At which strain along [110] under uniaxial stress does the maximum zone-centre phonon frequency without LO shift of GaIn3P4 (P-43m) come to 339 cm⁻¹, within 1 cm⁻¹? Calculations with PBEsol, performed in VASP, are used to answer this. Only the following settings can be evaluated: -3.6, -2.4, -1.2 and 0 %.

A first calculation at -1.2 % yields 331 cm⁻¹. Since the result falls short of the target and the direction is not yet known, a further run is made at -3.6 %, giving 339 cm⁻¹. This satisfies the tolerance, and the search is concluded.